## Finding the biaxial strain in the (001) plane at which Ru2TeC (Pmn2_1) reaches a target in-plane stress

In this protocol the biaxial strain in the (001) plane is varied until the in-plane stress of Ru2TeC (Pmn2_1), calculated with PBE in VASP, matches -1.827 GPa within 0.300 GPa. Within the present set of calculations, the setting can take only the values -1.6, -0.8, +0.8 and +1.6 %, and values in between are not accessible.

The first run, at +1.6 %, gives 2.939 GPa. As the current result is too high and more stretching needs more tensile stress, the search continues on the side this indicates, with -0.8 %. That run gives -1.809 GPa. The target of -1.827 GPa is thus met within the tolerance, which concludes the search.